# Al2InAsP2 (I-4m2): finding the biaxial strain in the (001) plane that gives a chosen strain normal to the plane

For Al2InAsP2 (I-4m2), the strain normal to the plane depends on the biaxial strain in the (001) plane. Runs with PBEsol+D3 in SIESTA are used to find where it equals -3.4 %, within 0.3 %. Runs are possible at -3, -1.5, +1.5 and +3 % and at no other setting.

A first calculation at +1.5 % gives -1.7 %. The value so far is too high. It is known that a crystal that is stretched in a plane usually gets thinner across it. The next setting is therefore +3 %, on the side this points to. It gives -3.4 %. This value is close enough to the target of -3.4 %. No further run is needed.